## A computational search of crystals of space group P-6m2 that contain nitrogen for a specified density

Which of 13 crystals of space group P-6m2 that contain nitrogen has a density of 3.4 g/cm³, within 0.3 g/cm³? We calculate the density one candidate at a time with LDA in VASP.

Known values of mean atomic mass for the candidates are as follows.

```
candidate    mean atomic mass (u)
TaRu2N3                      70.9
ZrNbN2                       53.0
Cu2PBrN2                     44.3
ScAlN2                       25.0
NbRuCN                       55.0
TiNbN2                       42.2
HfMoN2                       75.6
ZrHfN2                       74.4
Zr2Nb3N5                     53.1
TiMo3N4                      49.0
Al4B4AsP3N4                  23.4
HfNbN2                       74.9
VCu2BrN2                     47.7
```

The choice of the next candidate follows a trend seen in earlier results for crystals of space group P-6m2 that contain nitrogen: a higher mean atomic mass mostly accompanies a higher density.

We start with Al4B4AsP3N4, which gives 2.7 g/cm³. The result falls short of the target. We turn to ScAlN2, whose mean atomic mass is higher at 25.0 u, and obtain 3.6 g/cm³. No further candidates need to be examined, since this crystal meets the tolerance.